Calculations with mBJ in VASP determine the biaxial strain in the (001) plane at which AlGaO3 (Cm) has a minimum direct gap of 5.100 eV, to within 0.020 eV. The calculations use structures relaxed earlier with PBEsol. Runs are available only at 0, +0.75, +1.5 and +2.25 %.

First run, at 0 %: 5.431 eV.

Run one sat at the edge of the available settings and came out too high. With one side left to search, +0.75 % is next. Result: 5.330 eV.

A straight line through the last two runs reaches the target at about +2.46 %. The nearest available setting, +2.25 %, gives 5.094 eV.

The target was 5.100 eV. This result is within tolerance, and the search stops here.